## Adjusting biaxial strain in the (001) plane to bring MgTe (rock salt) to a target volume per atom

Question: at which biaxial strain in the (001) plane does the volume per atom of MgTe (rock salt) reach 26.076 Å³, within 0.030 Å³? I answer it with WC calculations in Quantum ESPRESSO. Runs are possible at 0, +0.5, +1 and +1.5 % only, so I have to work with those points.

I start at 0 %, which gives 25.893 Å³.

The value so far is too low. Since stretching a crystal usually gives it more volume, I moved to +1 %, which gives 26.280 Å³.

Drawing a straight line through the last two results, I expect the target near +0.47 %. I run the closest setting, +0.5 %, and get 26.086 Å³.

That is within the tolerance, so I stop here after three runs.

Table of all runs so far, in the order made:

| strain (%) | volume per atom (Å³) |
|---|---|
| 0 | 25.893 |
| 1 | 26.280 |
| 0.5 | 26.086 |